For FePd6Pt (P4/mmm), we searched for the strain along [110] under uniaxial stress that brings the density to 12.163 g/cm³, allowing a deviation of 0.005 g/cm³, using SevenNet-0 as implemented in SevenNet. Runs are available at 0, +1.2, +2.4 and +3.6 % and at no other settings.

Beginning at 0 %, we find 12.256 g/cm³. The value so far is too high. Since stretching a crystal usually lowers its density, the next run moved to +1.2 %, which gave 12.220 g/cm³. The linear estimate based on the last two runs is about +3.1 %. Running at +3.6 %, the nearest setting on offer, gives 12.165 g/cm³. This is within the tolerance of the target value, so the search ends here after three runs.